The question is which of 13 crystals that contain silver has a Drude plasma energy of 6.226 eV, within 0.200 eV. I calculate the Drude plasma energy with PBE in VASP 6.6.1, one candidate at a time. I collected the Fermi velocity of the candidates from earlier calculations in the following table.

```
candidate          mean Fermi velocity (×10⁵ m/s)
NiAgIr2 (P4mm)                               2.88
ScCdAg2 (Heusler)                            4.95
AgW3 (P2/m)                                  3.70
Li2AgPb (F-43m)                              9.79
MgAg (CsCl type)                            12.63
Ag2AuSn (P3m1)                              10.76
TiCu2Ag (Heusler)                            3.20
TiAgRuW (P4mm)                               3.37
InAg2Au (P3m1)                              11.06
Co2AgSn (Heusler)                            2.75
CuAgPtIr (P3m1)                              3.04
TiTaAg2 (P4/mmm)                             4.16
Ti2AlAg (P4/mmm)                             2.70
```

Among crystals that contain silver, a higher Fermi velocity has mostly gone with a higher Drude plasma energy in earlier results, so I chose the next candidate on that basis.

For TiAgRuW, the first candidate, I get 3.540 eV. The value lies below the target, which points to a higher Fermi velocity. The next candidate is Ag2AuSn, with 10.76 ×10⁵ m/s, and it yields 8.110 eV. Since the result is above the target, I picked a crystal with a lower Fermi velocity: ScCdAg2, at 4.95 ×10⁵ m/s. It gives 4.978 eV. Below the target, so next comes Li2AgPb, whose Fermi velocity is higher at 9.79 ×10⁵ m/s. It gives 6.118 eV. The result meets the target value 6.226 eV, so this is the crystal I was looking for.